Searching among films with (110) faces for a given electron affinity

Which of the 15 films with (110) faces has an electron affinity of 1.3 eV, within 0.2 eV? We calculate the electron affinity of one candidate after another with SCAN in VASP 6.6.1. All structures had been relaxed with r2SCAN before the properties were calculated with a different method. We begin from the band gaps obtained in earlier calculations, shown for each candidate in the table that follows.

| candidate | crystal structure | film | band gap (eV) |
|---|---|---|---|
| AgGaS2(110) | I-42d | 6.1 Å | 2.328 |
| SrS(110) | rock salt | 12.7 Å | 2.563 |
| HgSe(110) | zinc blende | 13.0 Å | 0.400 |
| BaSe(110) | rock salt | 9.3 Å | 2.311 |
| SrCl2(110) | fluorite | 7.3 Å | 5.074 |
| ScAsO4(110) | I4_1/amd | 4.8 Å | 3.902 |
| GeO2(110) | I-42d | 9.0 Å | 2.802 |
| NaSbO2(110) | C2/c | 9.2 Å | 2.162 |
| ZnO(110) | rock salt | 15.1 Å | 0.502 |
| AlP(110) | zinc blende | 17.4 Å | 1.516 |
| CsCl(110) | CsCl type | 14.1 Å | 5.145 |
| CdGeAs2(110) | I-42d | 8.6 Å | 0.744 |
| InAgSe2(110) | I-42d | 8.6 Å | 1.381 |
| TlCuSe2(110) | I-42d | 8.3 Å | 0.251 |
| AlSb(110) | zinc blende | 8.8 Å | 0.999 |

Within films with (110) faces, those with a larger band gap have in earlier results mostly shown a smaller electron affinity, so the band gap serves as a guide when choosing among the candidates.

We start with AgGaS2(110) and obtain an electron affinity of 3.9 eV.

That is too high, so the next candidate should have a larger band gap: CsCl(110), with 5.145 eV, which gives 0.5 eV.

On a straight line through the last two points, the target corresponds to a band gap of about 4.482 eV. We therefore take ScAsO4(110), whose band gap of 3.902 eV is the closest left, and obtain 4.3 eV.

A straight line through the last two results puts the target at a band gap of about 4.883 eV. Of the candidates left, SrCl2(110) comes nearest with 5.074 eV, and it gives 1.2 eV.

We have therefore found the crystal in question and can stop here.